## Screening crystals that contain indium for a target maximum zone-centre phonon frequency without LO shift

Using r2SCAN in VASP, we calculate the maximum zone-centre phonon frequency without LO shift of 12 crystals that contain indium in sequence until one reaches 623.86 cm⁻¹ within 20.00 cm⁻¹. Known values of mean atomic mass for the candidates are as follows.

```
candidate           mean atomic mass (u)
In3As2N (I-4m2)                    84.72
MgIn2 (I4/mmm)                     84.65
GaIn5As2N4 (P31m)                  70.81
YInAu2 (Heusler)                  149.42
Al2InBiP2 (Cm)                     73.29
LaIn3 (Cu3Au type)                120.84
AlInBi2 (P-4m2)                   139.94
Al2In2Sb3As (Pmm2)                 90.48
Sc2InN3 (P-3m1)                    41.13
Ga2InSb3 (I-4m2)                  103.26
Ga2InAsP2 (P3m1)                   65.19
GaInAsP (R3m)                      72.61
```

For crystals that contain indium, a lower maximum zone-centre phonon frequency without LO shift has mostly been found together with a higher mean atomic mass, and the selection relies on this.

For MgIn2, the first candidate, the maximum zone-centre phonon frequency without LO shift comes out as 186.96 cm⁻¹. To raise the result, the search moves to a lower mean atomic mass with Ga2InAsP2 (65.19 u), which gives 360.14 cm⁻¹. The value is too low. Next comes Sc2InN3, with a lower mean atomic mass of 41.13 u, giving 631.81 cm⁻¹. This crystal meets the target of 623.86 cm⁻¹ within the tolerance, so the search stops here.